# Volume per atom of Si9Ge7 (Pm) as a function of biaxial strain in the (010) plane: locating a target value

For Si9Ge7 (Pm), the biaxial strain in the (010) plane is sought at which the volume per atom equals 20.58 Å³ within 0.08 Å³. The search uses PBEsol as implemented in GPAW. Calculations can be run only at the following settings: -2.4, -1.2, 0, +1.2 and +2.4 %.

Starting at 0 % yields 21.28 Å³. It is known that stretching a crystal usually gives it more volume. With the present value too high, the search therefore moves to -1.2 %, which returns 20.91 Å³. A straight line through the last two runs reaches the target at about -2.3 %. The nearest available setting is -2.4 %, which gives 20.55 Å³. This is within tolerance of the target, so the search ends here.